Calculations with PET-MAD-S 1.6+D3(BJ) in UPET serve to locate the biaxial strain in the (110) plane at which Sr2TiSnO6 (Fm-3m) reaches a volume per atom of 12.479 Å³, within 0.010 Å³. Only the settings -0.5, 0, +0.5 and +1 % were available for the runs.

The search begins at 0 %, with a result of 12.558 Å³. With the value too high, the choice of the next setting follows from the fact that stretching a crystal usually gives it more volume. It is -0.5 %, with a result of 12.474 Å³. This meets the target of 12.479 Å³: at -0.5 %, the value is 12.474 Å³, after two runs.